Finding the pressure that gives N2O (Pnma) the wanted band gap

We look for the pressure at which N2O (Pnma) has a band gap of 11.017 eV, within 0.050 eV, and run DD-RSH-CAM calculations in VASP to find it. All structures come from a prior relaxation with HSE06+D3. Only 0, 1, 2 and 4 GPa are available as settings for the runs.

The first run, at 0 GPa, gives 11.367 eV. We begin at the edge of the range and get a value that is too high. This leaves one direction open, so we continue with 1 GPa and obtain 11.027 eV. That is within the tolerance, so no further runs are needed.